Finding the biaxial strain in the (001) plane at which Ca2ZnO3 (Immm) reaches a target band gap

Calculations with PBE in VASP 6.6.1 are used to find the biaxial strain in the (001) plane at which the band gap of Ca2ZnO3 (Immm) equals 2.637 eV to within 0.020 eV. Within this work, runs are possible at 0, +1.2, +2.4 and +3.6 % and at no other settings.

The first run, at +2.4 %, gives 2.425 eV.

This is too low, and a single run does not show which way to go, so a second run is made at 0 %. It gives 2.630 eV.

Since this result is close enough to the target of 2.637 eV, the search ends.